Among 10 crystals of space group F-43m, I wanted to find one with a mean nearest-neighbour distance of 2.908 Å, allowing 0.020 Å. Rather than calculating all of them, I computed the mean nearest-neighbour distance with PET-MAD-S 1.6 in UPET 0.3.1 for one candidate after another. The following table shows the mean atomic mass for each candidate, known in advance.

```
candidate  mean atomic mass (u)
LiCdPdSn                  86.12
CsKSiF6                   34.90
MgCdAuSn                 113.10
Li2AuBi                  104.96
GaInSb2                  107.02
MgCu4Sn                   66.20
AlNiCu2                   53.19
YMgScOs                   87.10
Li2GaAu                   70.14
ZrCuHg2                  138.99
```

Among crystals of space group F-43m, a higher mean atomic mass has mostly gone together with a larger mean nearest-neighbour distance in earlier results, and I let this guide my choice. The first candidate is AlNiCu2, with a mean nearest-neighbour distance of 2.471 Å. This is too low, so I turned to a crystal with a higher mean atomic mass: Li2AuBi, whose mean atomic mass is 104.96 u. It gives 2.915 Å. This is the crystal I was looking for, so the search ends here, after two runs.